# The maximum zone-centre phonon frequency without LO shift of crystals that contain strontium compared with a target value

We look for a crystal with a maximum zone-centre phonon frequency without LO shift of 836.75 cm⁻¹, allowing 20.00 cm⁻¹, among 13 crystals that contain strontium. One candidate at a time is calculated with PBEsol in the unnamed code. Earlier calculations give the bulk modulus for every candidate, as listed below.

\begin{tabular}{lr}
\hline
candidate & bulk modulus (GPa) \\
\hline
Sr2AlO4 (I4/mmm) & 122.26 \\
SrZnCdAs2 (P3m1) & 56.49 \\
Sr3GaO (Pm-3m) & 42.22 \\
Sr2SiGeN4 (I-4) & 126.65 \\
SrSn2PbO6 (P4/mmm) & 160.46 \\
Sr3Zr2TiO9 (Cmmm) & 164.01 \\
SrAl2 (cubic Laves) & 51.61 \\
BaSrHfTiO6 (Pmmm) & 175.69 \\
SrCaCu2P2 (P-3m1) & 77.67 \\
Sr2CdSe2F2 (P-4m2) & 54.70 \\
SrCaNb2O6 (Fm-3m) & 191.24 \\
SrCu2N2 (P2/m) & 92.39 \\
SrMg2AlIn (I4mm) & 39.94 \\
\hline
\end{tabular}

Earlier data on crystals that contain strontium show a tendency that helps here. Those with a higher bulk modulus mostly also have a higher maximum zone-centre phonon frequency without LO shift, and the next candidate is chosen accordingly. For Sr3GaO, the first candidate, the calculated maximum zone-centre phonon frequency without LO shift is 240.85 cm⁻¹. Because this is too low, we try Sr3Zr2TiO9, which has a higher bulk modulus (164.01 GPa), and obtain 822.88 cm⁻¹. With this result the search is complete, and this is the crystal that was looked for.